Let us find, among 16 crystals of space group P-6m2, one whose formation energy is −1.823 eV/atom within 0.080 eV/atom. We calculate the candidates one by one with PBEsol in VASP.

Here is the mean nearest-neighbour distance of each candidate, taken from earlier calculations.

```
candidate   mean nearest-neighbour distance (Å)
ZrHf7N8                                  2.2474
Li2CuAgF4                                2.0846
Ag3Ru7                                   2.6342
MgZnPF                                   2.2682
Cs4PCl                                   3.4777
TaCo4Mo                                  2.4361
Ba2Cu2AsP                                2.7199
InCuSn2                                  2.7351
Fe4Sb2TeSe                               2.4873
InCoSn2                                  2.6397
TiSiO4                                   1.6662
Pt4GePb                                  2.6525
Al7Co                                    2.6673
PdPtTe2                                  2.7820
TiWPS                                    2.4422
Mg2ScSe3F                                2.5511
```

Among crystals of space group P-6m2, a larger mean nearest-neighbour distance has mostly gone with a higher formation energy in earlier results, which tells us where to look.

As a first try we take Ba2Cu2AsP. The calculated formation energy is −0.775 eV/atom. That's above the target. Next is MgZnPF, whose mean nearest-neighbour distance is smaller at 2.2682 Å, and it gives −1.323 eV/atom. A linear estimate from the last two results suggests a mean nearest-neighbour distance of roughly 1.8561 Å. We take TiSiO4, whose mean nearest-neighbour distance of 1.6662 Å is nearest, and get −2.962 eV/atom. Drawing a straight line through the last two points, we expect the target near a mean nearest-neighbour distance of 2.0846 Å. The closest candidate left is Li2CuAgF4, at 2.0846 Å. Its result is −1.897 eV/atom. That matches the target of −1.823 eV/atom, so the search ends with this crystal.